For BaClF (P4/nmm), the biaxial strain in the (100) plane is sought that gives a mean nearest-neighbour distance of 2.778 Å to within 0.002 Å. Each setting is evaluated with PBEsol in VASP. Calculations are available only at -1.5, -1, -0.5 and 0 %, so the question can be answered only for these settings.

The first run, at 0 %, gives 2.803 Å. Given that stretching a crystal usually moves its atoms apart, and that the present value is too high, the setting -0.5 % follows. Its result is 2.791 Å. A linear estimate based on the last two results gives about -1.04 %. At -1 %, the nearest available setting, the value is 2.779 Å. Since the target of 2.778 Å is met within the tolerance, the search stops here.